## Finding which of the crystals that contain germanium reach a wanted minimum direct gap

A minimum direct gap of 3.68 eV, within 0.10 eV, is the target. The 8 candidates are crystals that contain germanium, and each is calculated individually with LDA in GPAW. The geometries used here come from an earlier relaxation with PBE.

Each candidate's mean atomic mass is already available. The values are given below.

| candidate | mean atomic mass (u) |
|---|---|
| Ru4Si3Ge (R3) | 70 |
| Li2WGeO6 (R-3) | 37 |
| GeSnO4 (Cmmm) | 43 |
| SiGeO4 (Pnc2) | 27 |
| YTaGe2O8 (I-4m2) | 45 |
| MgSi2GeO7 (C2) | 24 |
| ZnIn2GeO6 (R-3) | 46 |
| MgTi2GeO6 (R3) | 29 |

Earlier results for crystals that contain germanium show that those with a higher mean atomic mass mostly have a smaller minimum direct gap. This guides the choice of candidates.

Beginning with GeSnO4, the calculated minimum direct gap is 0.50 eV.

Since the result is too low, MgSi2GeO7 is chosen next for its lower mean atomic mass of 24 u. It yields 3.73 eV.

This value is within the tolerance. The search thus ends after two runs with this crystal.